# Adjusting the biaxial strain in the (0001) plane to set the minimum direct gap of WTeS (R3m)

For WTeS (R3m), the aim was to find the biaxial strain in the (0001) plane at which the minimum direct gap came to 1.389 eV, to within 0.004 eV. This was done by calculations with PBE+D3(BJ), using GPAW. Calculations could be performed at -0.5, 0, +0.5 and +1 %, and at these settings alone.

At +1 %, the first calculation yielded 1.475 eV. The first run used the extreme setting at one end of the available range, and its value was already too high. Only settings on one side of it could therefore bring the value down, and the next run used 0 %, which gave 1.428 eV.

The last two runs, joined by a straight line, pointed to about -0.83 %. The next run was therefore made at -0.5 %, the nearest setting available, and gave 1.389 eV. The result was therefore close enough to the target of 1.389 eV, and no further runs were made.